# Finding a crystal with a given ionisation energy among films with (100) faces

In this example we search 10 films with (100) faces for an ionisation energy of 6.153 eV, allowing 0.100 eV, and we calculate the ionisation energy of one candidate at a time with PBE in the unnamed code. From earlier calculations we already know the band gap of each candidate, as listed in the following table.

| candidate | crystal structure | film | band gap (eV) |
|---|---|---|---|
| SnSiO4(100) | I-4 | 10.5 Å | 2.50 |
| Y2ScInN4(100) | I4/mmm | 11.9 Å | 0.34 |
| HfO2(100) | P4_2/nmc | 14.4 Å | 3.87 |
| Al2O3(100) | Pbcn | 10.6 Å | 3.94 |
| Na3BiO4(100) | I-42m | 10.5 Å | 0.83 |
| BaLi2GeS4(100) | I-42m | 10.0 Å | 2.27 |
| CsVAs2Te7(100) | C2 | 5.3 Å | 0.28 |
| GaCuS2(100) | Pmn2_1 | 7.5 Å | 1.21 |
| LaClO(100) | P4/nmm | 10.3 Å | 3.99 |
| YTiO3(100) | Pnma | 5.7 Å | 0.26 |

Within films with (100) faces, earlier results show that a higher ionisation energy is mostly found together with a larger band gap, and we let this guide the choice. For the first candidate, GaCuS2(100), the ionisation energy comes to 5.341 eV. To raise the result, a candidate with a larger band gap is selected: BaLi2GeS4(100) (2.27 eV), giving 6.121 eV. With this result inside the tolerance, we have found the crystal we were looking for.